Target: mean nearest-neighbour distance = 2.373 Å ± 0.020 Å. Candidates: 14 crystals that contain sulfur. Method: PBEsol in VASP, one candidate per run. The following table gives the known mean atomic mass of all candidates.

| candidate | structure | mean atomic mass (u) |
|---|---|---|
| Hf2TiNbS8 | Cmm2 | 62.9 |
| Cd5TeSeS3 | R3m | 86.5 |
| ScGeSbS4 | I-4m2 | 52.5 |
| Mg3Hg2Te3S2 | Cm | 92.1 |
| BaNa2S2 | P-3m1 | 49.5 |
| Hg6SeS5 | P-4m2 | 120.2 |
| Mg8TeSeS6 | Pm | 37.1 |
| Li3InS2 | Cmme | 33.3 |
| Cd6TeSe3S2 | C2 | 91.9 |
| AlAgS2 | R3m | 49.7 |
| ZnPb3S4 | R-3m | 101.9 |
| K2Ag4S3 | C2/m | 67.3 |
| CoS | rock salt | 45.5 |
| YCu2PS2 | I4/mmm | 51.8 |

The choice is guided by earlier results for crystals that contain sulfur, in which a higher mean atomic mass was mostly accompanied by a larger mean nearest-neighbour distance.

Run 1: BaNa2S2, 2.874 Å.

The value is above the target, which calls for a lower mean atomic mass. Li3InS2, at 33.3 u, gives 2.361 Å.

The tolerance is met, and this crystal is the one looked for. The search took two runs.